**Films with (110) faces: locating a target electron affinity**

Problem: find one of 13 films with (110) faces with an electron affinity of 0.845 eV, allowing 0.200 eV. Calculations use PBEsol+D3(BJ) in GPAW, one candidate at a time. The geometries used here come from an earlier relaxation with PBEsol. From earlier calculations, the candidates have the following band gap:

```
candidate,crystal structure,film,band gap (eV)
Cd2As2SO6(110),–,"11 Å, S at the surface",1.82
Na4H3F(110),P4/mmm,7.1 Å,3.47
Al7Sb2As5(110),–,"14 Å, Sb at the surface",0.20
LiZnP(110),–,"8 Å, Li at the surface",1.28
InCuSe2(110),I-42d,8.2 Å,0.66
AlN(110),zinc blende,6.2 Å,2.51
MgCdSe2(110),Pmn2_1,7.6 Å,1.04
Na2HF(110),P4/mmm,4.7 Å,3.89
AlAgS2(110),I-42d,8.0 Å,2.04
MgSiAs2(110),I-42d,6.3 Å,0.37
SiO2(110),C222_1,4.4 Å,5.52
MgS(110),rock salt,20.1 Å,1.77
Cd2As2SeO6(110),–,"11 Å, Se at the surface",1.59
```

The choice is guided by a trend seen in earlier results for films with (110) faces: a larger band gap mostly comes with a smaller electron affinity. A first calculation, for LiZnP(110), yields an electron affinity of 2.773 eV. The result exceeds the target. We therefore choose Na4H3F(110), whose band gap is larger (3.47 eV), and obtain 0.766 eV. The search therefore ends with this crystal.